Exercise: choosing among crystals that contain arsenic by band gap

Problem: 15 crystals that contain arsenic are candidates for a band gap of 6.48 eV, within 0.20 eV. We calculate them one by one with HSE06@PBE in GPAW 26.7.0. A separate method, r2SCAN, was used to relax the structures first. For each candidate, the mean atomic mass is given:

<table>
<tr><th>candidate</th><th>structure</th><th>mean atomic mass (u)</th></tr>
<tr><td>SrZn2As2</td><td>P-3m1</td><td>73.64</td></tr>
<tr><td>InAsO4</td><td>P3_121</td><td>42.29</td></tr>
<tr><td>GaBAs2</td><td>P-4m2</td><td>57.59</td></tr>
<tr><td>Al3GaIn2Sb5As</td><td>Cm</td><td>88.67</td></tr>
<tr><td>BaCd2As2</td><td>P-3m1</td><td>102.40</td></tr>
<tr><td>Ga3AlAs4</td><td>P-43m</td><td>66.98</td></tr>
<tr><td>Ga6SbAs5</td><td>P31m</td><td>76.23</td></tr>
<tr><td>Cs3BiAs2F18</td><td>P-3</td><td>45.81</td></tr>
<tr><td>As2O3</td><td>P-3m1</td><td>39.57</td></tr>
<tr><td>Al3GaSbAs2P</td><td>Pm</td><td>56.66</td></tr>
<tr><td>Rb2KAsCl6</td><td>Fm-3m</td><td>49.77</td></tr>
<tr><td>Ca3AsPO8</td><td>R3m</td><td>27.24</td></tr>
<tr><td>AlInAs2</td><td>I-42d</td><td>72.91</td></tr>
<tr><td>Al3Ga2InAs6</td><td>Pm</td><td>65.40</td></tr>
<tr><td>CaZn2As2</td><td>P-3m1</td><td>64.14</td></tr>
</table>

For crystals that contain arsenic, earlier results show that those with a higher mean atomic mass mostly have a smaller band gap, so the choice follows mean atomic mass.

First, Al3GaSbAs2P. Its band gap comes out as 1.39 eV. Too low, so the next pick has a lower mean atomic mass: Ca3AsPO8, 27.24 u, giving 6.55 eV. Its value matches 6.48 eV within the tolerance, so this is the crystal looked for.